Setting the biaxial strain in the (11-20) plane to reach a wanted density for NbN (NiAs type)

In this exercise we ask at which biaxial strain in the (11-20) plane the density of NbN (NiAs type) reaches 8.45 g/cm³, within 0.01 g/cm³. We answer it with PBEsol calculations in CP2K. The available settings are limited to -0.5, 0, +0.5 and +1 %.

As a starting point we take 0 %, which gives 8.40 g/cm³.

The value so far is too low. Since stretching a crystal usually lowers its density, the next setting should be -0.5 %. It gives 8.45 g/cm³.

That is within the tolerance of the target, so no further runs are needed.